At which biaxial strain in the (10-10) plane does the strain normal to the plane of SnS2 (CdI2 type) come to 0.62 %, within 0.06 %? Calculations with r2SCAN+rVV10 in VASP 6.6.1 are used to answer this. Only the settings -1.6, -0.8, +0.8 and +1.6 % were available for the runs.

The search begins at +1.6 %, with a result of -0.55 %. With the value too low, the choice of the next setting follows from the fact that a crystal that is stretched in a plane usually gets thinner across it. It is +0.8 %, with a result of -0.29 %. Linear estimation from the last two runs gives about -2.00 %. At -1.6 %, the closest setting available, the result is 0.59 %. Here the target of 0.62 % is met within the tolerance, after three runs in total.

Below, the runs are collected in the order in which they were performed.

```
strain (%)  normal strain (%)
1.6                     -0.55
0.8                     -0.29
-1.6                     0.59
```